**Choosing the biaxial strain in the (001) plane to tune the strain normal to the plane of Ti2N (I4_1/amd)**

Using UPET and PET-MAD-S 1.6, we sought the biaxial strain in the (001) plane at which the strain normal to the plane of Ti2N (I4_1/amd) comes to 0.59 %, with a tolerance of 0.10 %. Runs are available only at -1.6, -0.8, +0.8 and +1.6 %.

The first run, at +0.8 %, gives −0.55 %.

With the value too low and given that a crystal that is stretched in a plane usually gets thinner across it, the search continues at −0.8 %: 0.54 %. The result is within tolerance, which ends the search after two runs.